### Density of CdAs2 (I4_122) as a function of share of As replaced by P

CdAs2 (I4_122): vary share of As replaced by P until the density is 5.903 g/cm³ (tolerance 0.070 g/cm³). Calculated with PET-OMAD-S using UPET. Runs are available only at 0, 25, 50, 75 and 100 %.

Run 1, at 75 %: 4.843 g/cm³. Low by more than the tolerance. Second point at 50 %: 5.214 g/cm³. Estimate by straight line: 4 %. Next run at 0 %: 5.859 g/cm³. This is within the tolerance around the target of 5.903 g/cm³, so the search ends here after three runs.